I looked for a crystal with a shear modulus of 15 GPa, within 3 GPa, among 13 crystals of space group R3m, working through them one at a time with PBEsol in VASP.

Earlier calculations give the volume per atom for every candidate, and I have collected these in the following table.

| candidate | volume per atom (Å³) |
|---|---|
| LiCoSeO | 12.4 |
| Al3GaSb3As | 27.5 |
| B2SbAs | 15.8 |
| InCdBiTe | 36.2 |
| InBP2 | 17.9 |
| LuScNi2Sb2 | 19.0 |
| BaSrIN | 28.5 |
| Ga4In3P7 | 22.3 |
| Mg3Al2O6 | 10.5 |
| ZnBe3SeS3 | 16.1 |
| ScAl2InN4 | 10.1 |
| ZnBeTeS | 20.9 |
| Cd4HgTe5 | 34.3 |

Earlier results for crystals of space group R3m show that those with a larger volume per atom mostly have a lower shear modulus, and I used this to guide the choice.

To begin with I took LiCoSeO, which gave 19 GPa.

To bring the value down, the next candidate needed a larger volume per atom, so I took B2SbAs (15.8 Å³), which gave 100 GPa.

Contrary to the rule of thumb, B2SbAs took the value further from the target, which shows that the volume per atom does not decide everything. The search went on nonetheless. To bring the value down, the next candidate needed a larger volume per atom, so I took InCdBiTe (36.2 Å³), which gave 15 GPa.

This is therefore the crystal the search was meant to find, reached after three runs.